The question here: at what biaxial strain in the (001) plane does the minimum direct gap of ZnGa2CdCu2S6 (P1) reach 0.583 eV, within 0.009 eV? We answer it with BEEF-vdW calculations in VASP. Before these calculations, the crystal structures were relaxed with a different method, HSE06. Calculations can be done at -2.4, -1.2, 0, +1.2 and +2.4 % and at no other settings.

The first run, at 0 %, gives 0.518 eV. That is too low, and one run cannot tell us which way to go, so we try +1.2 % next. It gives 0.461 eV. A straight line through the last two runs reaches the target at about -1.4 %. The nearest available setting is -1.2 %, and it gives 0.559 eV. Still short of the target, so we push on to -2.4 %, which gives 0.581 eV. This is within the tolerance, and no further runs are needed.